Calculations with PBEsol in GPAW 26.7.0 are used to find the share of F replaced by O that brings the maximum gap near the Fermi level of AlTlF4 (P4/mmm) to 3.37 eV, within 0.07 eV. Calculations are available only at the following settings: 0, 3.12, 6.25 and 12.5 %.

A first run is made at 0 %. It gives 4.08 eV.

A value that is too high at an extreme setting leaves one direction open. The search moves to 3.12 %, which gives 3.33 eV.

This is within the tolerance, which ends the search after two runs.